**Selection from crystals that contain magnesium by effective electron mass**

The task is to find, among 12 crystals that contain magnesium, a crystal with an effective electron mass of 0.324 mₑ, within 0.030 mₑ. Candidates are calculated one at a time with PBE in SIESTA.

For each candidate, the minimum direct gap from previous calculations is given in the table below.

<table>
<tr><th>candidate</th><th>structure</th><th>minimum direct gap (eV)</th></tr>
<tr><td>LaMgAlO4</td><td>I4mm</td><td>2.4</td></tr>
<tr><td>Mg2ZnCdO4</td><td>Cm</td><td>1.4</td></tr>
<tr><td>Mg2ZrSnO6</td><td>Fm-3m</td><td>0.8</td></tr>
<tr><td>Mg5Te4Se</td><td>I-4</td><td>2.3</td></tr>
<tr><td>MgZnW2O8</td><td>P2</td><td>3.0</td></tr>
<tr><td>K2MgHfO4</td><td>C2/m</td><td>3.8</td></tr>
<tr><td>Mg3Zn5O8</td><td>P3m1</td><td>1.3</td></tr>
<tr><td>CaMgC4</td><td>Cm</td><td>3.0</td></tr>
<tr><td>MgZnIn4O8</td><td>F-43m</td><td>1.5</td></tr>
<tr><td>MgO</td><td>rock salt</td><td>4.2</td></tr>
<tr><td>LaMg2TaO6</td><td>C2/m</td><td>3.2</td></tr>
<tr><td>MgSiSb2</td><td>Pna2_1</td><td>0.8</td></tr>
</table>

Earlier results for crystals that contain magnesium show that a larger minimum direct gap mostly comes with a larger effective electron mass. This trend guides the choice of candidates. First, MgSiSb2 is calculated. Its effective electron mass is 0.081 mₑ. The value lies below the target, so Mg2ZnCdO4, whose minimum direct gap is larger at 1.4 eV, is calculated next. It gives 0.233 mₑ. From a straight line through the last two results, the target corresponds to a minimum direct gap of about 1.8 eV. The nearest candidate left is MgZnIn4O8, with 1.5 eV. It gives 0.194 mₑ. The result for MgZnIn4O8 moved away from the target, contrary to the working rule, so the minimum direct gap does not determine the outcome alone. The search continues. Since the value falls short of the target, a crystal with a larger minimum direct gap is chosen next. This is Mg5Te4Se, at 2.3 eV, which gives 0.172 mₑ. The result of Mg5Te4Se did not follow the working rule and moved away from the target. Other factors besides the minimum direct gap are involved, and further candidates are calculated. With the result too low, the search turns to a larger minimum direct gap. CaMgC4, with 3.0 eV, gives 0.505 mₑ. The linear estimate from the last two results is a minimum direct gap of about 2.6 eV. LaMgAlO4, with 2.4 eV, is the nearest remaining candidate. Its result is 0.343 mₑ. This matches the target within the tolerance, so this crystal is the one sought.